# The longitudinal speed of sound across crystals of space group R3m and the search for a target value

Using SevenNet-l3i5 in SevenNet, we calculate the longitudinal speed of sound of 10 crystals of space group R3m one by one until a value of 7.4 km/s, within 0.1 km/s, is found.

Each candidate's mean atomic mass is available beforehand and is shown below.

| candidate | mean atomic mass (u) |
|---|---|
| AlInCu3O6 | 38.95 |
| TaNb2Co7Mo3 | 82.09 |
| Ga2In2Sb3P | 95.67 |
| Ga7As5N2 | 63.62 |
| Sc2Zn3O6 | 34.73 |
| Sc2ZnO4 | 31.33 |
| Zr2Hf3B4N | 77.52 |
| Mg3Al2O6 | 20.26 |
| Pt2Ru2SiGe | 115.50 |
| TaWC | 125.60 |

Earlier results for crystals of space group R3m show a tendency for the longitudinal speed of sound to be lower when the mean atomic mass is higher. This is used to guide the selection. Starting with Mg3Al2O6, we obtain a longitudinal speed of sound of 8.5 km/s. The result lies above the target. Moving to a higher mean atomic mass, we calculate AlInCu3O6 (mean atomic mass 38.95 u) and find 5.6 km/s. The last two results define a straight line that reaches the target at a mean atomic mass of about 27.35 u. The nearest candidate still available is Sc2ZnO4, with 31.33 u, and its result is 7.4 km/s. This value agrees with the target of 7.4 km/s within the tolerance, so this crystal is the one looked for.